## Finding the strain along [11-20] under uniaxial stress that gives SrZn2Sb2 (P-3m1) a chosen uniaxial stress

Calculations with SevenNet-l3i5, run in SevenNet 0.13.0, can tell us at which strain along [11-20] under uniaxial stress the uniaxial stress of SrZn2Sb2 (P-3m1) comes to -1.40 GPa, within a tolerance of 0.10 GPa. The calculations can only be carried out at a fixed set of settings, namely -3, -1.5, +1.5 and +3 %.

Starting at +1.5 %, the calculation returns 0.70 GPa.

The value so far is too high. Since more stretching needs more tensile stress, the next setting to try is -3 %, on the side this points to. It gives -1.38 GPa. The value now falls within the accepted range around the target, so the search is complete after two runs.